This study searches among 9 crystals that contain aluminium for one with a maximum zone-centre phonon frequency without LO shift of 613.15 cm⁻¹, to within 10.00 cm⁻¹, calculating candidates one by one with MACE-MPA-0 in MACE. The mean nearest-neighbour distance of each candidate is already known from earlier calculations and is listed in the table below.

```
candidate     structure  mean nearest-neighbour distance (Å)
ZrAl2O5            Cmcm                                1.902
AlCuIr             Fmmm                                2.493
Al2Ga3Sb3As2        R3m                                2.571
Al4CuRh            C2/m                                2.627
La2ScAlO6        P2_1/c                                2.049
AlIn2SbAs2        I-4m2                                2.626
ZnAl4Ni            I422                                2.544
AlCu2Pt           I-4m2                                2.633
AlInSbN             R3m                                2.170
```

The search is guided by a trend seen in earlier results for crystals that contain aluminium, where a larger mean nearest-neighbour distance mostly comes with a lower maximum zone-centre phonon frequency without LO shift.

Starting with AlCu2Pt, we obtain 260.84 cm⁻¹. The result lies below the target, so the next choice is AlInSbN, with a smaller mean nearest-neighbour distance of 2.170 Å. This gives 606.16 cm⁻¹. Its result matches the target of 613.15 cm⁻¹ within the tolerance, so the search stops after two runs with this crystal.